To find which of 10 crystals that contain cadmium reaches a formation energy of -0.324 eV/atom (within 0.030 eV/atom), I calculated candidates one after the other using PBEsol in GPAW 26.7.0. For each candidate, the mean nearest-neighbour distance is known from previous calculations:

```
candidate	mean nearest-neighbour distance (Å)
Mg2Zn3CdO6 (R3)	1.9838
ZnCdTe2 (P-4m2)	2.6782
Cd3PbS4 (Amm2)	2.5525
Li8Cd4PdSn3 (Pm-3m)	2.7592
MgCd2SeS2 (Imm2)	2.4878
CrCdTe2 (R3m)	2.6942
Cd2TeS (P3m1)	2.5919
MgZnCdSe3 (P3m1)	2.5119
CdAu10Sn (C2)	2.8580
CeIn3Cd2Rh (P-4m2)	2.8545
```

The guide here was a trend from earlier results for crystals that contain cadmium, in which a larger mean nearest-neighbour distance mostly comes with a higher formation energy. CdAu10Sn came first and gave -0.082 eV/atom. Too high, so I picked Li8Cd4PdSn3, whose mean nearest-neighbour distance of 2.7592 Å is smaller. Its result was -0.328 eV/atom. Since this is within the tolerance, this crystal is the answer, found after two runs.